# Finding the biaxial strain in its plane that gives SnSe2 (single layer) a target ionisation energy

Here I determine, with PBE calculations in SIESTA 5.4.2, the biaxial strain in its plane at which SnSe2 (single layer) has an ionisation energy of 6.181 eV within 0.010 eV. Only the settings -1.2, 0, +1.2 and +2.4 % can be calculated here.

The first run, at -1.2 %, gives 6.072 eV. The first run uses the setting at one end of the range and gives a value that is too low. Only settings on one side remain, so +1.2 % comes next. It gives 6.276 eV. Drawing a straight line through the last two results, I expect the target at about +0.1 %. At 0 %, the nearest setting, I get 6.183 eV. The target is met at 0 %, with 6.183 eV, after three runs.